Search among crystals of the CdI2 type for a given Fermi velocity

Which of 14 crystals of the CdI2 type had a Fermi velocity of 5.352 ×10⁵ m/s, to within 0.200 ×10⁵ m/s, was determined by calculating one candidate at a time with LDA in Quantum ESPRESSO. Earlier calculations had already given the volume per atom of every candidate. These values were as follows.

```json
[
  {"candidate": "TiSe2", "volume per atom (Å³)": 19.78},
  {"candidate": "VSe2", "volume per atom (Å³)": 18.12},
  {"candidate": "NbS2", "volume per atom (Å³)": 17.72},
  {"candidate": "NbSe2", "volume per atom (Å³)": 20.15},
  {"candidate": "Sn2O", "volume per atom (Å³)": 18.40},
  {"candidate": "HfTe2", "volume per atom (Å³)": 27.62},
  {"candidate": "CoTe2", "volume per atom (Å³)": 21.22},
  {"candidate": "CaSi2", "volume per atom (Å³)": 20.15},
  {"candidate": "ZrTe2", "volume per atom (Å³)": 27.67},
  {"candidate": "IrS2", "volume per atom (Å³)": 16.24},
  {"candidate": "Fe2Ni", "volume per atom (Å³)": 10.42},
  {"candidate": "Ag2O", "volume per atom (Å³)": 13.10},
  {"candidate": "Ti2Se", "volume per atom (Å³)": 16.67},
  {"candidate": "BaSi2", "volume per atom (Å³)": 23.94}
]
```

Earlier results for crystals of the CdI2 type had shown that those with a larger volume per atom mostly had a higher Fermi velocity. This guided the choice of candidates.

Calculation began with CoTe2, whose Fermi velocity came out at 5.868 ×10⁵ m/s. A result that high called for a smaller volume per atom. The next candidate, NbSe2, with a volume per atom of 20.15 Å³, gave 5.335 ×10⁵ m/s. The result matched the target of 5.352 ×10⁵ m/s within the tolerance, so this crystal was the one sought.